We run Quantum ESPRESSO with PBEsol on BeTe (zinc blende) and change the strain along [111] under uniaxial stress until the longitudinal speed of sound lands on 4.69 km/s, within 0.01 km/s. The runs are limited to -2, -1, 0, +1 and +2 %, and nothing in between.

Running first at 0 %, we get 4.75 km/s. That is too high, and one run doesn't tell us which way to go, so we try -2 % next, which gives 4.80 km/s. A straight line through the last two runs hits the target at about +2.4 %. The nearest setting we can use is +2 %, and it gives 4.69 km/s. Close enough: the result sits within the tolerance, so the search ends here.